## Finding the biaxial strain in the (100) plane that gives SnO2 (rutile) a chosen lattice thermal conductivity at 300 K

Our goal: tune the biaxial strain in the (100) plane until the lattice thermal conductivity at 300 K of SnO2 (rutile) comes to 42.58 W/(m K), to within 0.50 W/(m K). Each run is an r2SCAN calculation done in VASP 6.6.1. The settings we can run are -0.75, 0, +0.75 and +1.5 %, and those are the only ones available to us.

Starting at +0.75 %, we get 44.00 W/(m K). The result is too high, and we need a second point to know which way to move. At −0.75 % we get 47.33 W/(m K).

Putting a straight line through the last two results puts the target at roughly +1.39 %. The closest setting is +1.5 %, and there we get 41.53 W/(m K). We end up with +0.75 % and +1.5 %, two neighbouring settings whose results bracket 42.58 W/(m K) without either falling within the tolerance. The closer one is +1.5 %, at 41.53 W/(m K). A straight line between them crosses the target at about +1.18 %.